# Choosing the pressure for a desired volume per atom in ZrRuBi (P-62m)

The aim of this search is to find the pressure at which the volume per atom of ZrRuBi (P-62m) reaches 19.23 Å³, within 0.04 Å³. The question is answered with PBEsol calculations in VASP 6.6.1. Only the settings 0, 2, 4, 6 and 8 GPa are available for the runs.

The search begins at 0 GPa, where the result is 19.67 Å³.

Pressure lowers the volume per atom, as is known from physics. With the current value too high, this fixes the side on which the next setting lies, and 4 GPa was therefore run. Its result was 19.21 Å³. This is close enough to the target to end the search, which took two runs in total.